Identifying a crystal of specified ionisation energy among films with (11-20) faces

The task is to identify which of 9 films with (11-20) faces has an ionisation energy of 5.180 eV, within 0.060 eV. The ionisation energy is calculated with WC in GPAW, one candidate at a time. The crystal structures used in these calculations had previously been relaxed with PBEsol.

Values of the band gap from earlier calculations are listed below for all candidates.

| candidate | crystal structure | film | band gap (eV) |
|---|---|---|---|
| AlGaO3(11-20) | R3c | 7.3 Å | 2.274 |
| AlBPN(11-20) | R3m | 7.9 Å | 0.903 |
| B2CS(11-20) | R3m | 8.7 Å | 0.554 |
| Cd2AsCl(11-20) | P3m1 | 6.6 Å | 0.995 |
| ZnSe(11-20) | wurtzite | 4.0 Å | 3.021 |
| GaBSb2(11-20) | R3m | 8.0 Å | 0.369 |
| Al2SbP(11-20) | R3m | 10.3 Å | 0.370 |
| AlGaPN(11-20) | P3m1 | 7.0 Å | 1.097 |
| BiSb(11-20) | R3m | 6.7 Å | 0.188 |

For films with (11-20) faces, earlier results indicate that the ionisation energy is mostly higher where the band gap is larger. This trend is used to choose the next candidate. Starting with AlGaO3(11-20), one obtains an ionisation energy of 7.096 eV. As the result exceeds the target, the next candidate should have a smaller band gap. GaBSb2(11-20), at 0.369 eV, is chosen and yields 4.580 eV. A linear estimate from the two latest results gives a band gap of approximately 0.823 eV. Of the candidates not yet calculated, AlBPN(11-20) lies nearest at 0.903 eV, and it yields 5.165 eV. The search among the crystals is therefore complete, with this crystal meeting the target of 5.180 eV.